At which biaxial strain in the (0001) plane does the minimum direct gap of MgGaInO4 (R3m) come to 2.098 eV, within 0.020 eV? This is determined here by calculations with PBEsol, carried out in VASP. Runs can be performed at -3, -1.5, 0, +1.5 and +3 %, and at no settings in between.

We start at 0 %, where the calculation yields 2.198 eV. The first value lies above the target, but with only one point the direction is unclear. A second run at +3 % gives 1.986 eV.

A straight line through the last two runs reaches the target at about +1.4 %. The nearest available setting is +1.5 %, which gives 2.091 eV. The value is close enough to the target, and the search ends after three runs.